This search fixes the pressure for which ZrH2 (I4/mmm) reaches a transverse speed of sound of 2.403 km/s, give or take 0.030 km/s. Calculations: PET-OMAD-S, UPET. We can run the calculations only at 0, 5, 10 and 15 GPa.

We begin with 0 GPa, which yields 1.982 km/s.

The first run sits at an end of the available settings and comes out too low. That leaves settings on one side only. Next is 10 GPa, which gives 2.402 km/s. The value is close enough to 2.403 km/s, so the search closes after two runs.